# Selecting from crystals that contain lanthanum by their elastic constants C11

This section searches 16 crystals that contain lanthanum for a crystal with an elastic constant C11 of 199 GPa, to within 5 GPa. Each candidate in turn is calculated in Quantum ESPRESSO with PBE. As a starting point, the formation energy of each candidate is taken from earlier calculations and shown in the table.

| candidate | structure | formation energy (eV/atom) |
|---|---|---|
| LaPb3 | Cu3Au type | −0.448 |
| NaLaAsI | P4/mmm | −1.266 |
| NaLiLa2Se4 | P4/mmm | −1.664 |
| LaBiS3 | P3m1 | −1.202 |
| La3AlGe | Pm-3m | −0.098 |
| La2O3 | P-3m1 | −3.405 |
| La3InSi | Pm-3m | −0.253 |
| La3InC | Pm-3m | −0.346 |
| Sr2LaIn | Heusler | 0.032 |
| NaLaPI | P4/mmm | −1.242 |
| LaBi | rock salt | −1.069 |
| LaSb | rock salt | −1.278 |
| LaTl3 | Cu3Au type | −0.341 |
| La2Si2O7 | Fd-3m | −2.833 |
| LaIn3 | Cu3Au type | −0.490 |
| LaLuSO2 | P3m1 | −2.764 |

For crystals that contain lanthanum, earlier results link a higher formation energy to a lower elastic constant C11 in most cases. The choice of the next candidate follows this rule.

The first candidate is LaTl3, whose elastic constant C11 comes out at 65 GPa.

The result lies below the target. The next candidate therefore has a lower formation energy, namely LaLuSO2 at −2.764 eV/atom, and gives 106 GPa.

Since the value falls short of the target, the search moves to La2O3, whose formation energy of −3.405 eV/atom is lower. Its result is 198 GPa.

This crystal is the one sought, and the search ends after three runs.